**Selection of a crystal with a required change in volume per atom from iron-doped crystals**

From a set of 9 iron-doped crystals, a crystal with a change in volume per atom of -0.335 % (tolerance 0.080 %) is sought. The calculations are carried out with PET-OMat-S in UPET, for one candidate at a time. For each candidate, the distance to the site's neighbours is available from earlier work and appears in the table below.

| candidate | crystal structure | defect | mean distance to neighbours (Å) |
|---|---|---|---|
| CoNiO2 | R-3m | Fe-doped, cell of 28 atoms | 2.17 |
| LiTi2O4 | spinel | Fe-doped, cell of 28 atoms | 2.02 |
| Ti3Al | P6_3/mmc | Fe-doped, cell of 24 atoms | 2.82 |
| RuTe2 | Pnnm | Fe-doped, cell of 24 atoms | 2.59 |
| SrTiO3 | P4mm | Fe-doped, cell of 30 atoms | 1.98 |
| Ti3V2Ge3 | P6_3/mcm | Fe-doped, cell of 32 atoms | 2.58 |
| Cu2SiS3 | Cc | Fe-doped, cell of 36 atoms | 2.26 |
| CoGe | P2_13 | Fe-doped, cell of 32 atoms | 2.66 |
| Rh | fcc | Fe-doped, cell of 27 atoms | 2.67 |

Among iron-doped crystals, earlier results indicate that a larger distance to the site's neighbours mostly goes with a smaller change in volume per atom. The choice of candidates follows this trend.

Calculated first, Fe-doped Rh gives a change in volume per atom of -0.725 %.

This lies below the target. With its smaller distance to the site's neighbours of 2.58 Å, Fe-doped Ti3V2Ge3 is calculated next and gives -0.508 %.

With the value too low, Fe-doped Cu2SiS3 is chosen next for its smaller distance to the site's neighbours of 2.26 Å. The calculation returns 0.471 %.

The search ends here without a match. Judging by the results obtained so far and by the rule that guided the search, the crystal sought should have a distance to the site's neighbours between 2.26 Å and 2.58 Å, yet none of the candidates not yet computed falls within that interval. The closest value found was that of Fe-doped Ti3V2Ge3, at -0.508 %.